To find a crystal among 15 crystals that contain gallium with a band gap of 2.2 eV, within 0.1 eV, the candidates were calculated one by one with PBEsol+D3(BJ), using SIESTA. Prior to these calculations, PBE had been used to relax the crystal structures.

The search made use of the mean atomic mass, known for every candidate, as listed in the following table.

```
candidate          mean atomic mass (u)
Al2GaInN4 (I-42m)                 36.82
GaIn3N4 (Cm)                      58.78
AlGa2In3As6 (Cm)                  80.03
Ga2O3 (R-3c)                      37.49
AlGa2In3P6 (Cm)                   58.06
GaIn2Sb2As (Pm)                  102.97
GaInAsP (R3m)                     72.61
GaInO3 (C2/m)                     46.51
Ga4P3N (P-43m)                    48.23
AlGaO3 (R3c)                      28.94
GaAlN2 (P-4m2)                    31.18
GaIn2SbAs2 (Imm2)                 95.16
GaAlN2 (Pmm2)                     31.18
Ga3Sb2As (Imm2)                   87.94
Al3GaAs3P (Cm)                    50.80
```

In selecting candidates, I relied on the trend found earlier for crystals that contain gallium: those with a higher mean atomic mass mostly showed a smaller band gap.

1. For the first candidate, GaInAsP, the calculation gave a band gap of 0.2 eV.
2. This was too low, so a crystal with a lower mean atomic mass was tried next: GaAlN2 (P-4m2), with a mean atomic mass of 31.18 u. It gave 2.7 eV.
3. The last two results, joined by a straight line, pointed to a mean atomic mass of about 39.47 u. The nearest remaining candidate, Ga2O3 with 37.49 u, gave 2.2 eV.

This crystal met the target within the tolerance, which concluded the search after three runs.